Which pressure brings the volume per atom of CaAg2S2 (P-3m1) to 19.06 Å³, within 0.20 Å³? Calculations with r2SCAN in VASP can answer this. No settings other than 0, 5, 10 and 20 GPa can be used for the runs.

At 0 GPa, the calculation gives 20.74 Å³. Because pressure lowers the volume per atom, and the current value is too high, the appropriate next step is 5 GPa. The run there gives 19.44 Å³. Still short of the target, though moving the right way. A run further along, at 10 GPa, gave 18.47 Å³. This concludes the search without success. The results for 5 GPa and 10 GPa lie on either side of the target of 19.06 Å³, and no setting exists between them, but both miss the tolerance. Closest is 5 GPa, which gives 19.44 Å³. Linear interpolation puts the target at approximately 7.0 GPa.